This search looks through 9 crystals of space group P3m1 for a minimum direct gap of 1.311 eV, within 0.080 eV. I ran HSE06@PBE calculations in GPAW 26.7.0 for one candidate after another. All structures used here had first been relaxed with PBEsol.

Below, each candidate is shown with its mean atomic mass, known in advance.

| candidate | mean atomic mass (u) |
|---|---|
| Al3SbAs2 | 59 |
| Mg3Zn5SeS7 | 44 |
| Ca2PCl | 37 |
| MgCd2O3 | 50 |
| ZnSiCS | 34 |
| Zn5CdO6 | 45 |
| Mg4SiGeO8 | 23 |
| AlIn5As3P3 | 77 |
| GaInB2N4 | 33 |

I guide the choice by a trend seen in earlier results for crystals of space group P3m1: those with a higher mean atomic mass mostly have a smaller minimum direct gap.

I began with Ca2PCl, whose minimum direct gap I calculated as 2.760 eV.

Since the value exceeds the target, I took MgCd2O3, whose mean atomic mass is higher at 50 u. The result was 1.579 eV.

By a linear estimate from the last two results, the target corresponds to a mean atomic mass near 53 u. The closest candidate left is Al3SbAs2, at 59 u. It gave 1.359 eV.

With this result inside the tolerance, I have found the crystal, after three runs.